Finding a crystal with a given mean nearest-neighbour distance among crystals of four elements

In this exercise, we search 13 crystals of four elements for one with a mean nearest-neighbour distance of 1.8326 Å, to within 0.0300 Å. Each candidate is calculated separately with PBE in VASP 6.6.1.

The following table gives the known mean atomic mass for each candidate.

```
candidate     structure  mean atomic mass (u)
HfTiNb2O8          C222                    45
BaCdSbF          P4/nmm                    98
Hf2WMoSi8          C222                    72
Mg2Hg2SeS3         P3m1                    78
Zr3Sn2Pb5O15        R3m                    71
Zn2Hg2SeS3         P3m1                    88
Y2GaInSe6         P-3m1                    84
GaIn4SbAs4         I4mm                    95
SrCaTi2O6         I-42m                    32
GaIn5AsN5            Cm                    66
Ti2VAlO8            I-4                    25
InCu2BiSb2          R3m                   116
In4SbAs2P         P-42m                    95
```

To choose the next candidate, we use a trend seen in earlier results for crystals of four elements: those with a higher mean atomic mass mostly have a larger mean nearest-neighbour distance.

The first candidate is Zn2Hg2SeS3, and its mean nearest-neighbour distance comes out as 2.4474 Å. That is too high, so the next candidate should have a lower mean atomic mass: HfTiNb2O8, with 45 u. It gives 2.0250 Å. From a linear estimate based on the last two runs, the target should lie at a mean atomic mass near 25 u. The closest candidate left is Ti2VAlO8, with 25 u. Its result is 1.8177 Å. The result is within the tolerance, and this crystal is the one the search was after.